At which pressure does the lattice parameter c of Ta5NbC6 (P-6) reach 6.0221 Å, within 0.0010 Å? We answer this with calculations using PBE in Quantum ESPRESSO. For this question, the runs are limited to 0, 1.5, 3 and 6 GPa. Other settings cannot be computed here.

We start at 0 GPa and get 6.0277 Å. The current result is too high. We can use what we know, namely that pressure usually shortens the lattice parameters, to pick 1.5 GPa as the next setting. It gives 6.0217 Å. We have hit the target of 6.0221 Å closely enough, so no more runs are needed. In total the search took two runs.